# La2HfPbO6 (R-3): solving for the pressure that yields a given minimum direct gap

At what pressure does La2HfPbO6 (R-3) reach a minimum direct gap of 2.54 eV, to within 0.01 eV? To find out, we run PBE calculations in VASP at several settings. We started from structures that had been relaxed with r2SCAN. You can choose from 0, 1.5, 3 and 6 GPa. Other settings cannot be run.

To begin, we calculate at 3 GPa. The result is 2.50 eV.

Too low so far. A second run at 6 GPa will show which direction to take, and it gives 2.35 eV.

Going by a straight line through the two latest results, the target should be at roughly 2.2 GPa. So we take 1.5 GPa, the nearest available, and obtain 2.57 eV.

This search finishes without a setting inside the tolerance. The target of 2.54 eV sits between the results of the neighbouring settings 1.5 GPa and 3 GPa. The better of the two is 1.5 GPa, giving 2.57 eV, and a straight line between them meets the target at roughly 2.1 GPa.

The runs described above are collected below in the order they were made.

| pressure (GPa) | minimum direct gap (eV) |
|---|---|
| 3 | 2.50 |
| 6 | 2.35 |
| 1.5 | 2.57 |